This workflow looks for the pressure that brings the density of WAsBr (P-6m2) to 9.89 g/cm³, allowing a deviation of 0.05 g/cm³, and answers the question with rev-vdW-DF2 calculations in VASP. Calculations are limited to a fixed set of settings, namely 0, 1, 2 and 4 GPa.

The first run, at 4 GPa, gives 10.03 g/cm³.

The latest result is too high. The next setting is taken from the side indicated by the fact that pressure raises the density, so the search proceeds to 2 GPa, where the value is 9.77 g/cm³. The search ends without a setting that satisfies the tolerance. Its best result comes from 2 GPa, at 9.77 g/cm³. Since the target of 9.89 g/cm³ falls between the values for the adjacent settings 2 GPa and 4 GPa, a linear estimate between them puts the matching setting near 2.9 GPa.